# Finding the shear strain between [110] and [001] at which AlP (zinc blende) reaches a chosen mean nearest-neighbour distance

The aim here is to find the shear strain between [110] and [001] at which the mean nearest-neighbour distance of AlP (zinc blende) reaches 2.394 Å, within 0.001 Å. This is done with calculations using PBE in SIESTA 5.4.2. Only a fixed set of settings is available for the runs, namely 0, +1.12, +2.25 and +3.38 %.

The value at +2.25 %, the first setting tried, is 2.384 Å. This is too low, and one run alone does not show which way to go, so a second run is made at 0 %. It gives 2.395 Å. This meets the target of 2.394 Å within the tolerance, and the search ends.